Among 12 films that contain antimony, one is to be found whose band gap equals 0.576 eV within a tolerance of 0.060 eV. The candidates are calculated one after another, with PBEsol in the unnamed code. For each candidate, the mean nearest-neighbour distance has been calculated previously. These values are collected in the table.

```
candidate          crystal structure                     film  mean nearest-neighbour distance (Å)
TiMnSb2(11-20)                     –   8 Å, Ti at the surface                                2.681
YScSb(100)                    P4/nmm                   10.7 Å                                3.022
Be5Sn5Bi4Sb6(110)                  –  11 Å, Bi at the surface                                2.531
Ga3Sb2As(110)                 Cmc2_1                    8.3 Å                                2.494
Mg2SbN3(100)                  Cmc2_1                   15.4 Å                                2.002
Co2SbAs(010)                      Cm                   11.0 Å                                2.337
Sb4Te3Se3(010)                  C2/m                    8.3 Å                                2.673
Si6Sb2N4O3(010)                    –   8 Å, Sb at the surface                                1.756
ThSbTe(100)                   P4/nmm                    6.6 Å                                3.102
LiSbO3(11-20)                    R-3                    5.2 Å                                1.944
Rb2SbCl6(111)                  Fm-3m                    5.8 Å                                2.704
Be5Sn5Sb4P6(110)                   –  10 Å, Sb at the surface                                2.278
```

Earlier results for films that contain antimony show that those with a larger mean nearest-neighbour distance mostly have a smaller band gap. This is used to guide the choice of the next candidate.

For Sb4Te3Se3(010), taken first, the band gap comes out as 0.860 eV.

As the result is too high, Rb2SbCl6(111) is taken next, its mean nearest-neighbour distance of 2.704 Å being larger. The calculation gives 0.000 eV.

The value lies below the target. A candidate with a smaller mean nearest-neighbour distance is therefore needed, and TiMnSb2(11-20), with 2.681 Å, is calculated, giving 0.000 eV.

On the basis of the results obtained and the rule used to guide the search, the required crystal is expected to have a mean nearest-neighbour distance between 2.673 Å and 2.681 Å. None of the candidates not yet calculated falls within this interval. The closest value found is that of Sb4Te3Se3(010), 0.860 eV, and the search is therefore ended after three runs.